The goal is a Fermi velocity of 2.219 ×10⁵ m/s for Ni2Pd (Immm), within 0.004 ×10⁵ m/s, by adjusting the strain along [001] under uniaxial stress. The runs below were done with AM05 in VASP. For the structures themselves, a relaxation with PBE was done first, and these calculations start from it. Of all the settings one might want, only -0.75, 0, +0.75 and +1.5 % can actually be computed.

Starting at 0 %, the calculation gives 2.275 ×10⁵ m/s. That is too high, and from one run alone it is not clear which way to go, so a second run is made at −0.75 %. It gives 2.309 ×10⁵ m/s. From a straight line through the two most recent results, the target should be at about +1.24 %. The run at +1.5 %, as close as possible to that, gives 2.220 ×10⁵ m/s. That falls within the tolerance around the target, which ends the search.